The biaxial strain in the (0001) plane at which Al2PN (R3m) reaches a given strain normal to the plane

At what biaxial strain in the (0001) plane does the strain normal to the plane of Al2PN (R3m) come to -1.09 %, within 0.10 %? This is answered by calculations with PBEsol, carried out in Quantum ESPRESSO. The settings covered by the runs are -3, -1.5, +1.5 and +3 %. No other settings can be checked with this data.

The first run, at +1.5 %, gives -0.75 %.

So far the value is too high. It is known that a crystal that is stretched in a plane usually gets thinner across it. This points to +3 % as the next setting, and the run there gives -1.39 %. No setting meets the tolerance. The target of -1.09 % lies between the results for +1.5 % and +3 %, which are neighbouring settings, but neither result is close enough. The closest is +3 %, with -1.39 %. A straight line between the two results reaches -1.09 % at about +2.3 %.